The question is which biaxial strain in the (010) plane brings the density of Ba2TiSnO6 (Pmm2) to 6.52 g/cm³, within 0.01 g/cm³. Calculations with PBEsol in VASP 6.6.1 answer it. Runs are possible only at -0.5, 0, +0.5 and +1 %.

At 0 %, the first result is 6.61 g/cm³. So far the result is too high. Since stretching a crystal usually lowers its density, the next setting is +0.5 %. It gave 6.56 g/cm³. Fitting a straight line to the last two points puts the target at about +0.90 %. The run at +1 %, the nearest option, gives 6.52 g/cm³. This matches the target within the tolerance. The search ends here.